The aim of this numerical experiment is to find, among 12 crystals of two elements, one whose Fermi velocity is 4.579 ×10⁵ m/s within 0.400 ×10⁵ m/s. The Fermi velocity is calculated with WC in Quantum ESPRESSO, one candidate at a time. All calculations start from crystal structures that had been relaxed beforehand with r2SCAN.

The following table lists the mean atomic mass of each candidate, which is already known.

```
candidate  structure  mean atomic mass (u)
NbS          WC type                 62.48
IrSi2       fluorite                 82.80
Cu3Ag           C2/m                 74.63
TiPd            Pmma                 77.14
VN          wurtzite                 32.47
IrRu           P-3m1                146.64
NiB             Cmcm                 34.75
MoB             Cmcm                 53.38
InSb           I-4m2                118.29
CdAg       CsCl type                110.14
KC2           I4/mmm                 21.04
KN2           I4/mmm                 22.37
```

For crystals of two elements, earlier results indicate that a higher mean atomic mass mostly comes with a higher Fermi velocity, so the next candidate is picked accordingly. The first candidate is Cu3Ag, for which the Fermi velocity comes out as 10.046 ×10⁵ m/s. Because the last result is too high, we move to KN2, whose mean atomic mass of 22.37 u is lower. The calculation yields 3.304 ×10⁵ m/s. From the last two results on a straight line, the target lies at about 32.25 u in mean atomic mass. The run on VN (32.47 u) gives 2.377 ×10⁵ m/s. The calculation for VN does not follow the rule of thumb and leaves the value further from the target. The mean atomic mass is therefore not the sole factor, and the search continues. To raise the value toward the target, a crystal with a higher mean atomic mass is chosen next: MoB, at 53.38 u, which gives 5.748 ×10⁵ m/s. By a straight line through the last two results, the target lies near a mean atomic mass of 46.13 u. NiB comes closest among the rest (34.75 u) and gives 4.722 ×10⁵ m/s. This crystal thus meets the target within the tolerance, which concludes the search after five runs.